Here the target is a basal-plane product of resistivity and mean free path of 10.95 ×10⁻¹⁶ Ω m² for YB2 (P6/mmm), within 0.04 ×10⁻¹⁶ Ω m², and the quantity we vary is the pressure. Calculations are done with r2SCAN in the unnamed code. Keep in mind that calculations are available only at 0, 3, 6 and 12 GPa, so the answer has to be one of these settings.

At 12 GPa, the first calculation yields 10.46 ×10⁻¹⁶ Ω m². A value that is too low at an extreme setting leaves only one direction open. Accordingly, 3 GPa was examined next, and it gave 10.98 ×10⁻¹⁶ Ω m². This meets the target of 10.95 ×10⁻¹⁶ Ω m² within the tolerance, so no further runs are needed. For the record, interpolation between the runs places exactly 10.95 ×10⁻¹⁶ Ω m² near 3.52 GPa.